Task: find the biaxial strain in the (0001) plane at which CsAg3O2 (P-3m1) has a volume per atom of 28.2 Å³, within 0.1 Å³. The runs use PET-OMat-S in UPET. The available settings are -1.6, -0.8, 0, +0.8 and +1.6 %, and no others.

First run: 0 %. Result: 27.6 Å³. The current value is too low. Physics tells us that stretching a crystal usually gives it more volume. This points to +0.8 %, which gives 27.9 Å³.

From the last two runs, a straight line puts the target at about +1.60 %. The nearest setting is +1.6 %. There we get 28.1 Å³. The value lies within the tolerance, so we stop.